The task is to identify which of 12 films that contain lithium reaches an electron affinity of 1.359 eV within 0.100 eV. Calculations with PBEsol in GPAW 26.7.0 treat one candidate at a time. The structures were taken from an earlier relaxation with PBE.

Earlier calculations give the band gap of each candidate, listed in the following table.

```
candidate       crystal structure                     film  band gap (eV)
LiBeAs(100)                     –   9 Å, Li at the surface           1.05
Li4Cl3F(10-10)                  –   14 Å, F at the surface           5.70
LiYNCl(11-20)                 R3m                    3.5 Å           2.07
LiNO2(010)                   Imm2                   12.9 Å           1.85
LiInO2(001)              I4_1/amd                    9.5 Å           0.93
LiO2(001)                    Pnnm                    5.3 Å           0.36
LiSi2N3(110)               Cmc2_1                    4.6 Å           3.25
Li2BrCl(110)               P4/mmm                   16.0 Å           5.34
LiCl(10-10)                     –  14 Å, Cl at the surface           5.67
LiNbO2(11-20)            P6_3/mmc                    7.3 Å           0.41
LiCuO(110)                 I4/mmm                   18.1 Å           1.53
Li4ICl3(10-10)                  –   14 Å, I at the surface           3.38
```

For films that contain lithium, earlier results indicate that the band gap and the electron affinity mostly move in opposite directions: a larger band gap tends to accompany a smaller value of electron affinity. The choice of candidates follows this.

First, LiO2(001) is calculated, giving an electron affinity of 4.258 eV. Too high a value calls for a larger band gap, so Li2BrCl(110) (5.34 eV) follows. It gives 1.403 eV. This crystal matches the target 1.359 eV, so the search stops here after two runs.